For KF (rock salt), the biaxial strain in the (111) plane is to be found at which the density equals 2.39 g/cm³ within 0.01 g/cm³. Runs are made with PBE in VASP 6.6.1. No settings other than 0, +1.2, +2.4 and +3.6 % are available for runs.

Starting at 0 %, the calculation yields 2.42 g/cm³. A value that is too high has been obtained up to this point. Given that stretching a crystal usually lowers its density, the next run is made at +1.2 %. The result is 2.39 g/cm³. The result agrees with the target, 2.39 g/cm³, to within the tolerance. The search is therefore stopped.